# Finding, among crystals that contain hafnium, a crystal that meets a required density

The question here is which of 11 crystals that contain hafnium has a density of 5.295 g/cm³, within 0.200 g/cm³. The density is calculated with rev-vdW-DF2 in VASP, for one candidate at a time. The mean atomic mass is already known for every candidate and is listed in the table below.

| candidate | structure | mean atomic mass (u) |
|---|---|---|
| Hf3VC4 | Pm-3m | 79.31 |
| ZrHf2TeSe4S | Cm | 102.64 |
| ZrHfCl8 | P2 | 55.33 |
| HfWSe4 | Cm | 113.04 |
| ZrHfMo4O16 | C2/m | 41.34 |
| Hf2Si3GeC4 | R3m | 56.19 |
| HfCl4 | P2/c | 64.06 |
| HfWTe2S2 | P-6m2 | 113.61 |
| HfSi2 | Cmcm | 78.22 |
| HfSnO4 | P-4m2 | 60.20 |
| Hf4Te2SeS5 | P3m1 | 100.70 |

For crystals that contain hafnium, earlier results suggest a simple guide: a higher mean atomic mass usually comes with a higher density. The choice of candidates follows this rule. A first calculation, for HfWTe2S2, gives 8.060 g/cm³. Being too high, this points towards a lower mean atomic mass. The candidate HfSi2, with a mean atomic mass of 78.22 u, gives 7.983 g/cm³. This is too high, so a crystal with a lower mean atomic mass comes next: ZrHfCl8, whose mean atomic mass is 55.33 u. It gives 3.413 g/cm³. Joining the last two results by a straight line suggests a mean atomic mass of about 64.76 u for the target. Among the crystals not yet calculated, HfCl4, with 64.06 u, lies nearest, and its result is 3.982 g/cm³. The search ends after four runs without a crystal that meets the requirement. Both the values obtained and the guiding rule indicate that a mean atomic mass between 64.06 u and 78.22 u would be needed, yet no untried candidate has a mean atomic mass in that range. Of the crystals examined, HfCl4 came nearest, with 3.982 g/cm³.